A search of crystals of space group C2/c that contain antimony for a chosen minimum direct gap

Which of 8 crystals of space group C2/c that contain antimony comes to a minimum direct gap of 0.78 eV, give or take 0.05 eV? To find out, r2SCAN calculations in VASP 6.6.1 are run for one candidate at a time. The mean atomic mass of every candidate is already known and is listed below.

| candidate | mean atomic mass (u) |
|---|---|
| KSbS2 | 56 |
| K2Sb4S7 | 61 |
| Sr3Si2Sb4 | 90 |
| NaSbS2 | 52 |
| PdSb2 | 117 |
| AgSbS2 | 73 |
| NaSbO2 | 44 |
| SbO2 | 51 |

Earlier results for crystals of space group C2/c that contain antimony show that those with a higher mean atomic mass mostly have a smaller minimum direct gap, and this guides the choice of candidates. The calculation for AgSbS2, the first candidate, yields a minimum direct gap of 1.75 eV. The value is too high, which points to a higher mean atomic mass. The next choice, PdSb2 at 117 u, yields 0.42 eV. Since the result lies below the target, the next candidate should have a lower mean atomic mass. The crystal Sr3Si2Sb4, with 90 u, gives 0.78 eV. With this the result falls inside the tolerance, which identifies the crystal that was looked for.